**Screening crystals of two elements by mean nearest-neighbour distance**

Which of 13 crystals of two elements has a mean nearest-neighbour distance of 2.06 Å, within 0.03 Å? The mean nearest-neighbour distance is calculated for one candidate at a time with PET-OMat-S in UPET 0.3.1. The mean atomic mass of each candidate is already known:

| candidate | structure | mean atomic mass (u) |
|---|---|---|
| AlPt | P2_13 | 111.0 |
| Pt3Ge2 | Cmcm | 146.1 |
| AgPb | CsCl type | 157.5 |
| Mo5B6 | Cmmm | 49.5 |
| Si2Ge | C2/c | 42.9 |
| NbAl | Cmme | 59.9 |
| SrRh2 | cubic Laves | 97.8 |
| Co2W | I4/mmm | 100.6 |
| CrAu4 | I4/m | 168.0 |
| In4Ni | Ccce | 103.6 |
| InRu | CsCl type | 107.9 |
| MgO2 | R-3m | 18.8 |
| CrSi2 | P6_222 | 36.1 |

For crystals of two elements, earlier results link mean atomic mass and mean nearest-neighbour distance. A higher mean atomic mass usually comes with a larger mean nearest-neighbour distance. The next candidate is chosen on this basis.

First comes In4Ni, with a mean nearest-neighbour distance of 2.70 Å.

That is too high. The next candidate has a lower mean atomic mass. It is MgO2, at 18.8 u, and it gives 1.70 Å.

A straight line through the last two results reaches the target at a mean atomic mass near 49.3 u. The closest candidate still left is Mo5B6 (49.5 u), which gives 2.05 Å.

Mo5B6 gives 2.05 Å, which meets the target of 2.06 Å. The search needed three runs.